The task is to find, among 10 crystals of space group R3m that contain arsenic, one with a formation energy of -0.215 eV/atom within 0.020 eV/atom. Candidates are calculated one by one with PBE in Quantum ESPRESSO 7.5.

Known values of the mean atomic mass for all candidates:

| candidate | mean atomic mass (u) |
|---|---|
| Al2Ga5As5P2 | 60 |
| Ga5SbAs2P2 | 68 |
| V2MnCoAs2 | 61 |
| Ga4SbAsP2 | 67 |
| Al4Ga4AsP3N4 | 38 |
| Al5AsP4 | 33 |
| Ga2In2SbAs3 | 89 |
| HgGeBiAs | 139 |
| Al3Ga4Sb3As4 | 73 |
| In5B2As3P4 | 67 |

For crystals of space group R3m that contain arsenic, earlier results link a higher mean atomic mass to a higher formation energy in most cases. The choice of the next candidate follows this trend.

The calculation for V2MnCoAs2 comes first and yields -0.403 eV/atom.

The value is too low. With a higher mean atomic mass of 89 u, Ga2In2SbAs3 is next and gives -0.194 eV/atom.

This is too high, so the next candidate has a lower mean atomic mass: Al3Ga4Sb3As4, at 73 u. It gives -0.270 eV/atom.

The search ends without a match. From the results so far and the rule that guided the search, the wanted crystal should have a mean atomic mass between 73 u and 89 u, yet no untried candidate falls in that range. The closest result was -0.194 eV/atom, for Ga2In2SbAs3.